**Adjustment of thickness of a hydrogen-capped film with (111) faces to obtain a given minimum direct gap in C (diamond)**

This section determines the thickness of a hydrogen-capped film with (111) faces at which the minimum direct gap of C (diamond) reaches 2.722 eV, within 0.010 eV. The question is answered by calculations with PBEsol in VASP. Results can be obtained at 6.2, 10.3, 14.4 and 18.5 Å, and at no other settings.

An initial calculation at 18.5 Å yields 2.659 eV.

The search began at the edge of the range of settings, where the computed value proved too low. All remaining candidates lie on a single side, and among them 14.4 Å is examined next, with a result of 2.724 eV. With this result the target of 2.722 eV is met within the tolerance, and the search is complete.